At what strain along [001] under uniaxial stress is the density of states near the Fermi level of Nb5Co4W (P4/mmm) equal to 1.160 states/eV per atom, within 0.005 states/eV per atom? We settle this with optB86b-vdW calculations in VASP. The crystal structures had been relaxed beforehand, using r2SCAN. In this set of calculations, runs are possible at -0.75, 0, +0.75 and +1.5 % and nowhere in between.

We start at −0.75 % and get 1.103 states/eV per atom. We started at the edge of the range and landed too low. From here the search can only go one way, so we try 0 %. This gives 1.128 states/eV per atom.

From a linear estimate, the target should lie near +0.96 %. The closest setting available is +0.75 %, giving 1.159 states/eV per atom. That meets the target, so we stop after three runs.

Here are all of these runs together, in the order in which we did them.

```
strain (%)  DOS within 0.2 eV of the Fermi level (states/eV per atom)
−0.75                                                           1.103
0                                                               1.128
0.75                                                            1.159
```